Among 14 films that contain selenium, a crystal is sought with an electron affinity of 2.730 eV, within a tolerance of 0.090 eV. The electron affinity of each candidate is calculated in turn with PBE, using VASP.

Previous calculations supply the following values of the band gap for the candidates.

```
candidate           crystal structure    film  band gap (eV)
YbTlSeS(11-20)                    R3m   8.4 Å           0.94
ZrSeS(110)                       Imma   8.0 Å           0.48
SnSe(001)                   rock salt  12.1 Å           0.51
Sn2Pb3Se3S2(11-20)               R-3m   4.3 Å           1.43
Cd4Te3Se(11-20)                   R3m   6.9 Å           1.41
MgSe(110)                   rock salt   3.9 Å           1.75
MgZn3SeS3(11-20)                  R3m   3.9 Å           2.98
MgCd3Te2Se2(11-20)               P3m1   6.8 Å           1.80
ZnCdSeS(11-20)                    R3m   6.1 Å           1.78
NaBiSeS(11-20)                    R3m   4.1 Å           2.14
Ca3Se2S(11-20)                  P-6m2   4.1 Å           2.56
SnSe2(110)                      I-42d  17.8 Å           1.11
SnPb4Se5(11-20)                  R-3m   4.4 Å           1.38
Na3PSe4(001)                  P-42_1c  11.2 Å           1.52
```

Previous results for films that contain selenium indicate that the electron affinity is mostly smaller where the band gap is larger. This relation informs the selection. SnSe(001) is calculated first and gives 3.643 eV. Being too high, this value points to a crystal with a larger band gap. Sn2Pb3Se3S2(11-20), with 1.43 eV, is calculated next and gives 3.311 eV. The result lies above the target. A candidate with a larger band gap is therefore selected, namely NaBiSeS(11-20), at 2.14 eV, and its calculation yields 2.767 eV. The search thus concludes with NaBiSeS(11-20), whose value of 2.767 eV meets the target.